## Tuning the minimum optical phonon frequency of C (single layer) through the strain along the line at right angles to a shortest lattice vector under uniaxial stress

The aim of this part of the work was to locate the strain along the line at right angles to a shortest lattice vector under uniaxial stress for which the minimum optical phonon frequency of C (single layer) equals 781.02 cm⁻¹ within a tolerance of 0.70 cm⁻¹. The calculations were carried out with GFN1-xTB in tblite. Since runs are possible only at 0, +1, +2 and +4 %, the answer is restricted to these values.

We began at +2 %, where the calculation yields 775.33 cm⁻¹. The value is below the target, but a single point cannot reveal which way to move, so a further calculation at 0 % was performed. It gives 767.45 cm⁻¹. From a linear estimate through the previous two runs, the target should lie at about +3.4 %. The closest setting that can be used is +4 %, and it gives 781.43 cm⁻¹. This value lies within the tolerance, so the search was complete after three runs.